Which of 9 crystals of space group R3m has a volume per atom of 20.9 Å³, within 0.2 Å³? To answer this, candidates are calculated one after another with PBEsol in VASP 6.6.1.

The candidates and their known mean atomic masses are listed in the table.

```
candidate  mean atomic mass (u)
InSbSe3                      95
Ga5SbAs4                     77
GeSn5C2                      86
MgZnCd2S4                    55
Ca2SeSO2                     37
Al5As2P2N                    36
MgZn3CdS5                    49
Al7Sb6As                     71
CeO                          78
```

For crystals of space group R3m, earlier results show that a higher mean atomic mass mostly goes with a larger volume per atom, and the choice of candidates followed this trend. For the first candidate, MgZnCd2S4, the result is 22.8 Å³. Too high, so a crystal with a lower mean atomic mass is tried: Ca2SeSO2, at 37 u, which gives 18.6 Å³. A linear estimate from the last two results points to a mean atomic mass of about 47 u. The closest remaining candidate is MgZn3CdS5, with 49 u, which gives 20.9 Å³. This crystal is therefore the one the search was looking for.